UPET calculations with PET-OMAD-S guide the search. The target is a mean nearest-neighbour distance of 2.217 Å for BaSrZr2O6 (Fm-3m), within 0.003 Å. We vary the pressure. We can run the calculation only at 0, 4, 8 and 16 GPa.

Run one uses 0 GPa and yields 2.250 Å. Our current result is too high. Because pressure usually brings the atoms closer together, we choose 4 GPa next. That run gives 2.232 Å. Fit a straight line to the last two points. It predicts the target at about 7.3 GPa. At 8 GPa, the nearest setting, we obtain 2.216 Å. This is close enough. We end the search here.